For ZnSnN2 (R3m), the question is which biaxial strain in the (0001) plane gives a strain normal to the plane of -0.6 %, with a tolerance of 0.1 %. The runs use PET-OMAD-S in UPET 0.3.1. Calculations are available only at -2, -1, +1 and +2 %.

The search begins at +2 %, which gives -1.2 %. The value found up to this point is too low. A crystal that is stretched in a plane usually gets thinner across it, so the search moves to -1 %, where the result is 0.6 %. The last two runs, joined by a straight line, point to about +1.0 %. The nearest setting on offer is +1 %. It gives -0.6 %. The target is reached within the tolerance, and the search finishes here.